# Locating the strain along [100] under uniaxial stress at which SrO2 (I4/mmm) attains a target volume per atom

The aim is to find the strain along [100] under uniaxial stress that brings the volume per atom of SrO2 (I4/mmm) to 13.55 Å³ with a tolerance of 0.01 Å³. Calculations are carried out at the PBEsol level in the unnamed code. The search is restricted to the discrete settings -2, -1, 0, +1 and +2 %.

Starting at +2 %, we obtain 13.73 Å³. The result to date is too high. It is established that stretching a crystal usually gives it more volume, so the search continues with +1 %, for which a value of 13.67 Å³ is obtained. A straight line through the last two runs reaches the target at approximately −1.0 %. The nearest available setting, −1 %, gives 13.55 Å³. The target is reproduced within the tolerance, and the search terminates at this point.